This entry records a search among 13 crystals that contain yttrium for a shear modulus of 65.8 GPa, within 4.0 GPa. I run r2SCAN+D3(BJ) in the unnamed plane-wave code for one candidate at a time. From earlier calculations I already have the volume per atom for every candidate, listed below.

```
candidate  structure  volume per atom (Å³)
YScInN3         P3m1                 12.72
YI             P-3m1                 35.55
Y2O3            Ia-3                 14.82
Y2O3           P-3m1                 13.40
YSc2GaN4      I4/mmm                 11.74
YSc2InN4      I4/mmm                 12.46
LaYI2O2         Imma                 25.18
YScAlN3         P3m1                 11.27
YSc2AlN4      I4/mmm                 11.48
YIO           P4/nmm                 23.66
YScGaN3         P3m1                 11.63
YInO3            R32                 13.60
YSc2InN4        P2/m                 12.38
```

Among crystals that contain yttrium, a larger volume per atom has mostly gone with a lower shear modulus in earlier results, so I let that guide which candidate to try.

My first calculation is for YSc2GaN4. The result is 130.3 GPa. To bring the value down I go to a larger volume per atom: YIO at 23.66 Å³ gives 23.7 GPa. To bring the value up I go to a smaller volume per atom: Y2O3 (Ia-3) at 14.82 Å³ gives 66.3 GPa. I stopped here, since this crystal fits the target of 65.8 GPa.